### The minimum direct gap of SiGeSnN4 (Pm) as a function of biaxial strain in the (001) plane

The aim is to find the biaxial strain in the (001) plane that brings the minimum direct gap of SiGeSnN4 (Pm) to 1.563 eV, to within 0.006 eV. Calculations use PBE+D3(BJ) in GPAW 26.7.0. Geometries were relaxed with PBE before the runs reported here. The available settings are -2, -1, 0, +1 and +2 %, and runs are limited to these.

Starting at 0 %, the calculation yields 1.526 eV.

The value is below the target. With only one point, the direction is unclear, so we try +1 % and get 1.472 eV.

A straight line through the last two runs reaches the target at about -0.7 %. The nearest available setting is -1 %, which gives 1.559 eV.

The target of 1.563 eV is thus met within the tolerance after three runs.